This entry searches 16 crystals that contain bismuth for one with a band gap of 0.918 eV, within 0.070 eV. Candidates are calculated one by one with PBE+D3 in PySCF. Before these calculations, all structures had been relaxed with PBE+D3(BJ). For every candidate, the mean atomic mass is already known. It is listed below.

```json
[
  {"candidate": "InBiPCl (R3m)", "mean atomic mass (u)": 97.56},
  {"candidate": "Bi4TeSe2 (C2/m)", "mean atomic mass (u)": 160.21},
  {"candidate": "Bi2Se3 (Pnma)", "mean atomic mass (u)": 130.97},
  {"candidate": "BiSb3Te4Se2 (Pm)", "mean atomic mass (u)": 124.26},
  {"candidate": "Bi8TeSe5 (P2/m)", "mean atomic mass (u)": 156.74},
  {"candidate": "Bi3SbTe5Se (Pm)", "mean atomic mass (u)": 146.57},
  {"candidate": "Bi8Te5Se (P2/m)", "mean atomic mass (u)": 170.63},
  {"candidate": "BiSbS2I2 (Pmc2_1)", "mean atomic mass (u)": 108.11},
  {"candidate": "Bi3SbS6 (R3m)", "mean atomic mass (u)": 94.11},
  {"candidate": "BiBr3 (P-31m)", "mean atomic mass (u)": 112.17},
  {"candidate": "AuBiAsBr (R3m)", "mean atomic mass (u)": 140.19},
  {"candidate": "Bi4Se3 (C2/m)", "mean atomic mass (u)": 153.26},
  {"candidate": "BiSI (Pnma)", "mean atomic mass (u)": 122.65},
  {"candidate": "BiAsS2I2 (Pmc2_1)", "mean atomic mass (u)": 100.30},
  {"candidate": "Bi4Te3 (C2/m)", "mean atomic mass (u)": 174.10},
  {"candidate": "Bi2Te3 (R-3m)", "mean atomic mass (u)": 160.15}
]
```

For crystals that contain bismuth, earlier results indicate that the band gap is mostly smaller where the mean atomic mass is higher. The search uses this to decide which candidate to try.

BiSI is calculated first. It gives 1.649 eV.

Too high. Next is a crystal with a higher mean atomic mass, Bi3SbTe5Se at 146.57 u. Result: 0.189 eV.

The last two results, joined by a straight line, point to a mean atomic mass of about 134.63 u. Bi2Se3, at 130.97 u, is the closest left. It gives 0.873 eV.

That matches 0.918 eV. Search done after three runs.